**Selecting among crystals that contain tellurium by bulk modulus**

The search looks among 12 crystals that contain tellurium for one with a bulk modulus of 43 GPa, within 1 GPa. Candidates are calculated one by one with SevenNet-0 in SevenNet 0.13.0. Earlier calculations give the volume per atom for every candidate, as listed below.

| candidate | structure | volume per atom (Å³) |
|---|---|---|
| CdSn2Pb3Te6 | Cmmm | 33.6 |
| Mg2HgTe2Se | P3m1 | 32.7 |
| Zn5HgTe6 | Cm | 30.6 |
| LiTaTe2 | P6_3/mmc | 23.2 |
| In2TeSe | P4/mmm | 28.8 |
| BaTiTe3 | P6_3/mmc | 32.1 |
| Mn2TeS | C2/m | 20.5 |
| K2TiTeO6 | Amm2 | 12.9 |
| Mg4Te2SeS | C2/m | 23.1 |
| DyScTe2 | R-3m | 27.3 |
| Zn6TeSe5 | P3m1 | 24.6 |
| Th2BiPTe2 | P-4m2 | 28.8 |

The choice among crystals that contain tellurium is guided by earlier results. Within crystals that contain tellurium, a larger volume per atom mostly comes with a lower bulk modulus.

The first candidate is Zn6TeSe5, with a bulk modulus of 54 GPa.

The target lies below this value, so DyScTe2, at a larger volume per atom of 27.3 Å³, is calculated next: 60 GPa.

DyScTe2 goes against the rule of thumb and moves away from the target. Other factors than the volume per atom play a part, and the search goes on. With the value too high, the next candidate is BaTiTe3, with a larger volume per atom (32.1 Å³). It yields 29 GPa.

A straight line through the last two points suggests a volume per atom of about 29.9 Å³, so Zn5HgTe6, with 30.6 Å³, is next. It gives 41 GPa.

With the value too low, the next candidate is In2TeSe, with a smaller volume per atom (28.8 Å³). It yields 43 GPa.

This is the crystal sought. The search took five runs.